Picking one of the crystals that contain ruthenium to match a formation energy

Target: formation energy equal to -1.8426 eV/atom within 0.0700 eV/atom, among 16 crystals that contain ruthenium. Method PW91, code VASP 6.6.1, one candidate per run.

The table lists the candidates and their mean atomic mass, which is known in advance.

| candidate | structure | mean atomic mass (u) |
|---|---|---|
| AlCu2Ru | Heusler | 64 |
| Sr2LaRuO6 | R-3 | 51 |
| LaRu2P2 | I4/mmm | 81 |
| HfRu | CsCl type | 140 |
| HfRuN2 | P-6m2 | 77 |
| Nb2CuRu | P4/mmm | 88 |
| RuSi | CsCl type | 65 |
| RuMo | WC type | 99 |
| NbAl2Ru3 | P-3m1 | 75 |
| AlRu | CsCl type | 64 |
| IrRuGe | P6_3/mmc | 122 |
| Ta2RuN3 | P-6 | 84 |
| BaCaRu2O6 | Fm-3m | 48 |
| Zr3Ru2WSi3 | Amm2 | 83 |
| Zr3CoRuWSi3 | Pm | 78 |
| AgRhRu2 | P3m1 | 103 |

For crystals that contain ruthenium, previous results show a trend: higher mean atomic mass, mostly higher formation energy. The choice of candidates follows it. The calculated formation energy of Nb2CuRu, the first candidate, is -0.0033 eV/atom. Above target, so the next candidate has a lower mean atomic mass: BaCaRu2O6 at 48 u. It gives -1.8010 eV/atom. That is close enough to -1.8426 eV/atom to be within the tolerance, so this crystal is the one sought.